For PdTe2 (CdI2 type) we seek the pressure that brings its basal-plane Drude plasma energy to 6.3 eV, allowing a tolerance of 0.1 eV. The calculations are run with PBE in VASP. The calculations can be carried out only at the following settings: 0, 1.5, 3 and 6 GPa.

A first calculation at 0 GPa yields 5.5 eV. With the first run made at a limit of the range and its value too low, settings on only one side are left for consideration. 3 GPa is selected next. The result is 5.9 eV. A linear estimate from the last two runs puts the target at roughly 6.0 GPa. The nearest setting we can use is 6 GPa, and there the result is 6.3 eV. This lies within the tolerance, so we are finished after three runs.